Target: a density of states near the Fermi level of 0.790 states/eV per atom ± 0.020 states/eV per atom for FeNi (P4/mmm). The setting varied is thickness of a film with (101) faces, and each run is a PBE calculation in SIESTA. The available settings are limited to 4.1, 8.2, 12.3 and 16.5 Å.

Starting at 4.1 Å, the value obtained is 1.165 states/eV per atom. The first run used a setting at one end of the available range, and its value was too high. Only settings on one side therefore remain, and the next is 12.3 Å, which gives 0.803 states/eV per atom. This is within the tolerance of the target, so the search ends here.